Goal: find the strain along [001] under uniaxial stress at which BeGeP2 (I-42d) has a transverse strain of -0.657 % within 0.070 %, using RPBE calculations in VASP. Runs are possible only at -3, -1.5, +1.5 and +3 %.

The search begins at +1.5 %, with a result of -0.351 %.

It is known that a crystal that is stretched in one direction usually shrinks across it. With the current value too high, that points to +3 %, and the run there gives -0.675 %.

This falls within the tolerance, so the search for -0.657 % ends with two runs.

Exactly -0.657 % would correspond, by interpolation, to about +2.92 %.